To find which of 10 crystals that contain manganese has a maximum atomic spin moment of 3.24 μB within 0.07 μB, I calculated the maximum atomic spin moment for one candidate at a time with BLYP in SIESTA. The crystal structures were relaxed beforehand with PBE, not with the method used for these values.

Earlier calculations give the following densities of states near the Fermi level for the candidates:

```
candidate              DOS within 0.2 eV of the Fermi level (states/eV per atom)
MnFeCo6 (P4/mmm)                                                             1.5
MnCoNi2 (Pmmm)                                                               0.9
MnFeNi6 (P4/mmm)                                                             0.7
Zr3Hf4Mn (Pmm2)                                                              1.0
Mn5NiGeSn (Amm2)                                                             0.9
MnFePd6 (P4/mmm)                                                             0.7
MnFePt6 (P4/mmm)                                                             0.8
NaMn2HO5 (Cm)                                                                0.2
MnPtSb (half-Heusler)                                                        0.3
Mn3Ge (Cu3Au type)                                                           1.2
```

A rule of thumb from earlier work on crystals that contain manganese: where the density of states near the Fermi level is higher, the maximum atomic spin moment is mostly smaller. This guides the choice here.

1. I started with MnPtSb, which gives 3.88 μB.
2. That is too high, so the next candidate should have a higher density of states near the Fermi level: MnFeNi6, with 0.7 states/eV per atom. It gives 3.39 μB.
3. Drawing a straight line through the last two points, the target sits near a density of states near the Fermi level of 0.8 states/eV per atom. The closest remaining crystal is MnFePt6, at 0.8 states/eV per atom, which gives 3.93 μB.
4. So MnFePt6 didn't follow the trend. Its result is further off, and the density of states near the Fermi level is evidently not all that counts. To bring the value down, the next candidate needs a higher density of states near the Fermi level. That is Mn3Ge, with 1.2 states/eV per atom, which gives 1.81 μB.
5. That is too low, so the next candidate should have a lower density of states near the Fermi level: MnCoNi2, with 0.9 states/eV per atom. It gives 3.20 μB.

So this crystal is the one, found after five runs.